The task is to find, among 11 crystals of space group Pnma, a crystal whose heat capacity at 300 K lies within 0.30 J/(K·mol of atoms) of 24.74 J/(K·mol of atoms). Candidates are calculated one after the other with PBEsol in VASP 6.6.1. The table below collects the volume per atom of the candidates, as found in earlier calculations.

\begin{tabular}{lr}
\hline
candidate & volume per atom (Å³) \\
\hline
BaCl2 & 28.2 \\
TiB & 10.4 \\
ZrPdSi & 16.1 \\
PtSi & 14.9 \\
BaBr2 & 32.7 \\
PbCl2 & 25.5 \\
HfPdSi & 15.7 \\
BaH2 & 17.8 \\
TiPdSi & 14.5 \\
Ba2Si & 36.9 \\
ZrPtSi & 16.1 \\
\hline
\end{tabular}

The search is guided by earlier results for crystals of space group Pnma, in which those with a larger volume per atom mostly also have a higher heat capacity at 300 K. The first candidate is BaBr2, and its heat capacity at 300 K comes out as 25.75 J/(K·mol of atoms). The result is too high. Turning to a smaller volume per atom, the next candidate is BaCl2 (28.2 Å³), which gives 25.23 J/(K·mol of atoms). The last two results, joined by a straight line, point to a volume per atom of about 24.0 Å³. Running PbCl2 (25.5 Å³), the nearest remaining, gives 24.98 J/(K·mol of atoms). This crystal is the one that was looked for, and the search ends after three runs.